Calculations with PBEsol in VASP 6.6.1 were run to find the share of O replaced by P that brought the lattice parameter b of CO2 (Ima2) to 6.62 Å within 0.03 Å. Runs were possible only at 0, 4.17, 6.25 and 12.5 %.

A first calculation at 0 % returned 6.39 Å.

The initial setting was at one end of the range, and the result was too low. All remaining candidates lay on one side of it. The next run used 4.17 % and gave 6.63 Å.

This was within the tolerance, and the search ended after two runs.